Biaxial strain in the (0001) plane as a control of the Drude plasma energy in MoB2 (R-3m)

This section locates, by PBEsol calculations in VASP 6.6.1, the biaxial strain in the (0001) plane for which the Drude plasma energy of MoB2 (R-3m) equals 6.170 eV within 0.009 eV. Calculations are available only at 0, +0.5, +1 and +1.5 %.

The calculation at 0 %, the starting point, gives 6.232 eV.

Because the first run, at the end of the range, produced a value above the target, the search continued on the only side left. The run at +1 % gave 6.104 eV.

The linear estimate from the last two runs places the target near +0.48 %. We run at +0.5 %, the closest available setting, and obtain 6.173 eV.

This value falls within the tolerance, and no further runs are needed.